### Screening crystals of four elements by maximum zone-centre phonon frequency without LO shift

The runs below search 12 crystals of four elements for one with a maximum zone-centre phonon frequency without LO shift of 245.8 cm⁻¹, within 10.0 cm⁻¹. Candidates are taken in turn, and each is calculated with PET-OMAD-S in UPET. The known mean atomic masses of the candidates are given in the table that follows.

| candidate | structure | mean atomic mass (u) |
|---|---|---|
| Sc3Al3Ga2N8 | Cmm2 | 29.2 |
| MgHg4Te4Se | R3m | 141.6 |
| SrLi4Se2I2 | P4/mmm | 58.6 |
| Mg2Cd4Te3Se3 | P3m1 | 93.2 |
| HfTiMoN3 | P3m1 | 60.7 |
| MgAl2GeC | P3m1 | 32.6 |
| TiAl7Rh3W | P312 | 60.8 |
| BeCdTeSe | Pmm2 | 82.0 |
| ScNbVMo | Pm | 71.2 |
| AlIn4SbAs6 | C222 | 88.1 |
| GaIn3As3N | Pmm2 | 81.6 |
| ZrTi3Si2Ge2 | Pm | 54.5 |

Earlier results for crystals of four elements show that those with a higher mean atomic mass mostly have a lower maximum zone-centre phonon frequency without LO shift, and this guided the choice of candidates.

The search starts with TiAl7Rh3W, whose maximum zone-centre phonon frequency without LO shift comes out at 375.5 cm⁻¹. Being above the target, this calls for a higher mean atomic mass. The next candidate is therefore AlIn4SbAs6, whose mean atomic mass of 88.1 u leads to 314.6 cm⁻¹. The result is too high. A crystal with a higher mean atomic mass is chosen next, namely Mg2Cd4Te3Se3, with 93.2 u, and the calculation gives 282.7 cm⁻¹. Since the value lies above the target, the search moves to a higher mean atomic mass and takes MgHg4Te4Se (141.6 u), which yields 251.5 cm⁻¹. That result matches the target of 245.8 cm⁻¹, so this crystal is the one that was sought.